### Choosing the biaxial strain in the (001) plane to tune the mean nearest-neighbour distance of La3NbO7 (Cmcm)

Question: which biaxial strain in the (001) plane gives La3NbO7 (Cmcm) a mean nearest-neighbour distance of 2.1294 Å, to within 0.0020 Å? Runs with Quantum ESPRESSO at the PBEsol level settle it. Runs are available only at -3.6, -2.4, -1.2 and 0 %.

At 0 %, the starting value is 2.1499 Å.

Because stretching a crystal usually moves its atoms apart, a result that is too high points to -1.2 %. That run gives 2.1395 Å.

From a straight line through the last two runs, the estimate is -2.4 %. The run at -2.4 %, nearest to it, gives 2.1294 Å.

That is within tolerance, so no further run is needed. The search took three runs.